# YFe3 (R-3m): finding the strain along [0001] under uniaxial stress that gives a chosen volume per atom

Which strain along [0001] under uniaxial stress brings the volume per atom of YFe3 (R-3m) to 15.29 Å³, within 0.01 Å³? Calculations with CHGNet 0.3.0, carried out in the chgnet package, settle this. Runs are possible at -0.75, 0, +0.75 and +1.5 % and at no other setting.

The search starts at 0 %, where the value is 15.33 Å³. At this stage the value is too high. Because stretching a crystal usually gives it more volume, the search moves to -0.75 %. The result is 15.29 Å³. The result falls within the tolerance around the target. The search is complete after two runs.